# Screening of crystals that contain tellurium for formation energy

Which of 13 crystals that contain tellurium has a formation energy of −0.3946 eV/atom, within 0.0500 eV/atom? The formation energy is calculated for one candidate at a time with PET-OMat-S+D3(BJ) in UPET. The mean atomic mass of each candidate is already known:

| candidate | structure | mean atomic mass (u) |
|---|---|---|
| Ga6In6TeSe5S6 | P31m | 75.9 |
| Zn2Hg3Te4Se | Cm | 132.2 |
| Cd6TeS5 | C2 | 80.2 |
| HgTe | zinc blende | 164.1 |
| CrGeTe3 | R-3 | 101.5 |
| ZnCd3Te3S | Amm2 | 102.2 |
| Sc6Te7Se2 | C2/m | 88.1 |
| ScSb3Te5Se | Pm | 112.7 |
| Sb2Te3 | Pnma | 125.3 |
| Sb2Te2Se | R3m | 115.5 |
| Al3GaTe2Se2 | P3m1 | 70.5 |
| NaLaTe2 | R-3m | 104.3 |
| Cd4Te2SeS | Pmm2 | 102.0 |

For crystals that contain tellurium, earlier results indicate that the formation energy mostly rises with the mean atomic mass: a higher mean atomic mass usually means a higher formation energy. This informs the selection. The first candidate, Zn2Hg3Te4Se, gives a formation energy of −0.2200 eV/atom. The value is too high. Sb2Te3 is calculated next, because its mean atomic mass of 125.3 u is lower. The result is −0.0909 eV/atom. Sb2Te3 moves the result away from the target, so more than mean atomic mass matters. To lower the result, NaLaTe2, with a lower mean atomic mass of 104.3 u, is calculated next: −1.4021 eV/atom. A straight line through the last two results puts the target at a mean atomic mass of about 120.4 u. Of those left, Sb2Te2Se comes nearest (115.5 u) and gives −0.1625 eV/atom. The last two results, joined by a straight line, point to a mean atomic mass near 113.4 u. Among those left, ScSb3Te5Se at 112.7 u is closest, and it gives −0.4374 eV/atom. This meets the target of −0.3946 eV/atom within the tolerance, so the crystal is the one looked for.